A search was made for the share of S replaced by I that brought the distance to the site's neighbours of Cu2ZnSnS4 (I-4) to 2.797 Å, within 0.002 Å, using calculations with PET-OMAD-S in UPET 0.3.1. The calculations were restricted to 0, 6.25, 12.5 and 25 %, and no other settings were available.

The first run, at 0 %, gave 2.329 Å. Since the first run already lay at an end of the range and fell below the target, the remaining choices lay on a single side. The search moved to 12.5 %, where the result was 2.796 Å. This met the target of 2.797 Å within the tolerance, and no further runs were made.